This search goes through 14 crystals of two elements, calculating one longitudinal speed of sound at a time with PET-OMat-S in UPET, until one comes within 0.100 km/s of 5.997 km/s. We already have the mean atomic mass for all candidates, as listed below.

```
candidate             mean atomic mass (u)
InAs (rock salt)                     94.87
ScIn3 (Cu3Au type)                   97.35
RuGe (CsCl type)                     86.85
NiCu7 (Fm-3m)                        62.94
HoN (rock salt)                      89.47
FeCo8 (I4/mmm)                       58.59
TaMo2 (P4/mmm)                      124.28
Si11Sn (C222)                        35.64
PtPb (NiAs type)                    201.14
MnFe7 (Cmmm)                         55.73
NbAl5 (P6_322)                       37.97
Al3Ga (Cmmm)                         37.67
InAu (P4/mmm)                       155.89
In2Cu (antifluorite)                 97.73
```

In earlier results for crystals of two elements, the mean atomic mass and the longitudinal speed of sound mostly move in opposite directions, so a higher mean atomic mass points to a lower longitudinal speed of sound. This guides the choice.

We begin with TaMo2. Its longitudinal speed of sound comes out as 5.249 km/s.

Since the result is below the target, we look for a lower mean atomic mass. In2Cu, at 97.73 u, gives 3.354 km/s.

Here the rule of thumb fails: the result for In2Cu lies further from the target. Other things besides the mean atomic mass matter, and we go on. Since the result is below the target, we look for a lower mean atomic mass. Si11Sn, at 35.64 u, gives 6.002 km/s.

Since this is close enough to 5.997 km/s, we have found the crystal and stop here after three runs.